### Searching among crystals that contain magnesium for a given band gap

Among 11 crystals that contain magnesium, the aim was to find one with a band gap of 4.22 eV, within 0.20 eV. Each candidate was calculated separately with r2SCAN in the unnamed plane-wave code. Before the search, the formation energy of each candidate was collected from earlier calculations:

| candidate | formation energy (eV/atom) |
|---|---|
| Mg5Al3 (Amm2) | 0.0229 |
| Mg3ZnF8 (Immm) | -3.5219 |
| SrMg2O3 (Immm) | -2.9048 |
| Mg6SbAs3 (R-3m) | -0.5571 |
| MgZr2PbS6 (Pmm2) | -1.3727 |
| MgHg5S6 (Cm) | -0.4615 |
| CaMg2ZnCd2O6 (Cm) | -2.0902 |
| MgCd3Cu2O6 (P31m) | -1.1432 |
| MgTi2GeO6 (R3) | -2.7372 |
| Mg4ClF7 (Pm) | -3.4889 |
| Mg2ZnHgTeS3 (Cm) | -0.9992 |

Earlier results for crystals that contain magnesium showed that those with a higher formation energy mostly had a smaller band gap, and this was used to guide the choice of candidates.

1. I started with Mg4ClF7, which gave 5.14 eV.
2. The value was too high. The next candidate therefore had a higher formation energy: SrMg2O3, with -2.9048 eV/atom, which gave 4.09 eV.

This matched the target of 4.22 eV, and the search was stopped.